Finding the uniaxial strain along y that gives TiC (rock salt) the volume per atom we want

Here we're looking for the uniaxial strain along y that gives TiC (rock salt) a volume per atom of 9.8 Å³, within 0.1 Å³. The calculations are done with r2SCAN in the unnamed code. Keep in mind that the choices are -5.97, -3.76, 0 and +4.69 %. We can't do a run at any other setting.

At 0 %, the result is 10.1 Å³.

We know that stretching a crystal usually gives it more volume. With the current value too high, the sensible next step is −5.97 %, and that gives 9.5 Å³.

From a straight line through the last two runs, the target should be around −3.0 %. We run at −3.76 %, the nearest available setting, and get 9.8 Å³.

This is close enough to 9.8 Å³, within the tolerance, so the search is done after three runs.